Searching crystals with the spinel structure for a chosen bulk modulus

To find a bulk modulus of 162.5 GPa, within 4.0 GPa, among 16 crystals with the spinel structure, we evaluate the candidates one at a time with PET-OMat-S in UPET 0.3.1.

The table below collects the mean nearest-neighbour distance of every candidate, taken from earlier calculations.

| candidate | mean nearest-neighbour distance (Å) |
|---|---|
| Mn2SiO4 | 1.831 |
| AlCd2O4 | 1.958 |
| MgAl2O4 | 1.941 |
| MnNi2O4 | 1.963 |
| Cr2CdS4 | 2.438 |
| Cr2CdSe4 | 2.571 |
| In2FeS4 | 2.429 |
| ZnCr2Te4 | 2.702 |
| In2CdSe4 | 2.725 |
| In2CdS4 | 2.595 |
| LiCo2O4 | 1.909 |
| MnGa2O4 | 2.039 |
| Al2CdSe4 | 2.604 |
| Ga2FeO4 | 2.030 |
| Co2NiTe4 | 2.491 |
| Sc2FeSe4 | 2.531 |

Earlier results for crystals with the spinel structure show that those with a larger mean nearest-neighbour distance mostly have a lower bulk modulus, and this guides the choice of the next candidate.

We begin with In2FeS4 and obtain 68.8 GPa.

The result falls short of the target. We turn to a crystal with a smaller mean nearest-neighbour distance, Mn2SiO4 with 1.831 Å, and obtain 160.9 GPa.

This crystal is the one the search looks for, so the search ends.